**Search for the pressure that yields a target volume per atom in ZrNbGe2O8 (P-4m2)**

A target volume per atom of 10.6 Å³ for ZrNbGe2O8 (P-4m2), within 0.1 Å³, is approached by varying the pressure, with each run computed using SevenNet-l3i5 in SevenNet. No settings other than 0, 1.5, 3, 4.5 and 6 GPa were available for the calculations.

The search is started at 0 GPa, where 11.1 Å³ is obtained. Because pressure lowers the volume per atom and the current value was too high, 3 GPa was chosen for the next run, giving 10.9 Å³.

A straight line through the last two runs reaches the target at about 7.5 GPa. The nearest available setting, 6 GPa, gives 10.6 Å³. The result falls within the tolerance, and the search was terminated at this point.